The target is a mean nearest-neighbour distance of 2.335 Å for CuInS2 (I-42d), within 0.001 Å. The corresponding biaxial strain in the (100) plane is located by a sequence of WC calculations in GPAW. Only the settings -3, -2, -1 and 0 % are accessible to the calculations.

At -3 %, the first calculation yields 2.322 Å.

The current value is too low. It is known that stretching a crystal usually moves its atoms apart. The search therefore moves to -2 %, which yields 2.327 Å.

From a linear estimate based on the last two runs, the target lies at about -0.4 %. The next run is therefore made at 0 %, the nearest available setting, and gives 2.339 Å.

Linear estimation from the last two results places the target near -0.7 %. The closest setting available is -1 %, where the value is 2.333 Å.

Neither -1 % nor 0 % gives a result within the tolerance, although they are neighbouring settings and the target, 2.335 Å, lies between their results. The closest result is 2.333 Å, for -1 %. A linear estimate places the target at about -0.7 %.

The runs described above are listed below in the order in which they were performed.

```
strain (%)  mean nearest-neighbour distance (Å)
-3                                        2.322
-2                                        2.327
0                                         2.339
-1                                        2.333
```